Finding the biaxial strain in the (001) plane that gives MgZn2O3 (Cm) the wanted strain normal to the plane

Here we search for the biaxial strain in the (001) plane at which the strain normal to the plane of MgZn2O3 (Cm) equals 2.0 % to within 0.2 %, using PBE in VASP. The settings we can compute are limited to -2, -1, +1 and +2 %.

The starting point is +2 %, with a result of -2.0 %. So far the result is too low. We know that a crystal that is stretched in a plane usually gets thinner across it, and that points the search toward +1 %. The run with +1 % gave -1.0 %. The linear estimate from the last two runs is about -2.0 %. The nearest setting we can use is -2 %, and it gives 1.9 %. That is inside the tolerance for a target of 2.0 %, so we stop after three runs.